Which of 11 crystals of space group R3m that contain selenium has a maximum zone-centre phonon frequency without LO shift of 241 cm⁻¹, within 5 cm⁻¹? To answer this, the maximum zone-centre phonon frequency without LO shift is computed for each candidate in turn, with MACE-MPA-0 in MACE.

The table below lists the bulk modulus of each candidate as obtained in earlier calculations.

| candidate | bulk modulus (GPa) |
|---|---|
| CuGeBiSe | 47 |
| Cd2Pb3SeS4 | 53 |
| Zn3Cd2Se2S3 | 55 |
| Zn3CdSe2S2 | 57 |
| Hf4SeS7 | 41 |
| ErTlTeSe | 34 |
| GaAuSe2 | 33 |
| CuGeAsSe | 56 |
| Ge3Sn2Te4Se | 28 |
| MgAlGa3CdSe8 | 60 |
| CuGeSbSe | 49 |

Earlier results for crystals of space group R3m that contain selenium show that a higher bulk modulus mostly goes with a higher maximum zone-centre phonon frequency without LO shift. This tendency guided the choice of candidates. The first candidate is CuGeAsSe, with a calculated maximum zone-centre phonon frequency without LO shift of 256 cm⁻¹. The value exceeds the target. The next candidate therefore has a lower bulk modulus: Cd2Pb3SeS4, at 53 GPa, which gives 254 cm⁻¹. By a straight line through the last two points, the target corresponds to a bulk modulus of about 34 GPa. ErTlTeSe, with 34 GPa, is the closest of the remaining crystals and gives 137 cm⁻¹. The straight line through the two latest results indicates a bulk modulus of about 51 GPa. Among those left, CuGeSbSe, at 49 GPa, is nearest. It yields 241 cm⁻¹. As the result lies within the tolerance, the search ended with this crystal.